For In2SeS (P-6m2), I searched for the biaxial strain in the (0001) plane that gives a minimum direct gap of 1.50 eV, within 0.03 eV. The runs used HSE06@PBE in GPAW. The geometries come from an earlier relaxation with PBE+D3(BJ). That is not the method behind the values here. I can only run it at -1.6, -0.8, 0, +0.8 and +1.6 %.

The first run, at 0 %, gives 1.20 eV. The result falls short of the target. One run can't tell me which way to move, so I tried +1.6 % as well. It came out at 0.90 eV. Drawing a straight line through the last two points puts the target near −1.60 %. The nearest setting I can use is −1.6 %. It gives 1.50 eV. That result meets the target within the tolerance. No further runs are needed.